### Which of the crystals that contain silicon has the required volume per atom?

Worked exercise: from a list of 10 crystals that contain silicon, identify one with a volume per atom of 17.309 Å³, give or take 0.700 Å³. The calculations use r2SCAN in the unnamed code and are done one by one.

We start from the following table, which gives the known mean atomic mass of each candidate.

| candidate | mean atomic mass (u) |
|---|---|
| Si4Ge3Sn3PbC5 (Pm) | 60 |
| ZnSiPb (P6_3/mmc) | 100 |
| AuPdSiSb (P3m1) | 113 |
| WSiO4 (Cmmm) | 46 |
| SiGe4Sn3 (P-43m) | 84 |
| Co2NiRuSi8 (Cmmm) | 42 |
| SiGe3O8 (P2/m) | 31 |
| In2CdSiO6 (P-6m2) | 47 |
| NbW2Si6 (C222) | 70 |
| SrSi2Sn2 (P-3m1) | 76 |

We are guided by earlier results for crystals that contain silicon: within this group, a higher mean atomic mass mostly goes with a larger volume per atom.

The search opens with ZnSiPb, which gives 21.522 Å³. Since the value is too high, we choose SiGe4Sn3, with a lower mean atomic mass of 84 u, and obtain 26.700 Å³. The value for SiGe4Sn3 lies further from the target than before. The mean atomic mass is evidently not all that counts, and we proceed. To bring the value down, we move to WSiO4, whose mean atomic mass of 46 u is lower. Its result is 9.332 Å³. The straight line through the last pair of results reaches the target at a mean atomic mass of about 63 u. We therefore take Si4Ge3Sn3PbC5, whose mean atomic mass is 60 u, and find 17.344 Å³. This is the crystal that meets the target of 17.309 Å³, and we stop after four runs.